For a set of 8 crystals that contain tin, the task is to find one with a volume per atom of 19.27 Å³, within 0.40 Å³. Candidates are calculated one by one with rev-vdW-DF2 in VASP.

The mean atomic mass is already known for each candidate and is listed in the table below.

| candidate | mean atomic mass (u) |
|---|---|
| ZrVSnS6 (P3m1) | 50.4 |
| MoSnTe3S (P3m1) | 104.9 |
| SiGeSn3C3 (P3m1) | 61.6 |
| SnPbBr6 (P312) | 100.7 |
| Sn3C2 (Imm2) | 76.0 |
| MgGe2SnTe5 (P3m1) | 102.9 |
| Ge4SnTe4Se (P4mm) | 99.9 |
| TiMoSnSe6 (Cm) | 81.8 |

The choice was guided by earlier results for crystals that contain tin, among which those with a higher mean atomic mass mostly also have a larger volume per atom.

For the first candidate, TiMoSnSe6, the result is 22.55 Å³. The value lies above the target. The next candidate, Sn3C2, has a lower mean atomic mass of 76.0 u and gives 19.04 Å³. The result matches the target of 19.27 Å³ within the tolerance, so this crystal is the one sought.